Target: a maximum zone-centre vibration frequency of 102 cm⁻¹ for La3Pt2 (R-3), within 1 cm⁻¹. Parameter: share of Pt replaced by Pd. Method: SevenNet-l3i5 in SevenNet 0.13.0. Only the settings 33.3, 66.7, 83.3 and 100 % can be run.

At 66.7 %, the calculated value is 116 cm⁻¹.

As the value is too high and one run gives no direction, a second calculation is performed at 83.3 %, with the result 112 cm⁻¹.

Direction correct, step insufficient. The next run at 100 % gives 102 cm⁻¹.

This is within the tolerance, and the search ends.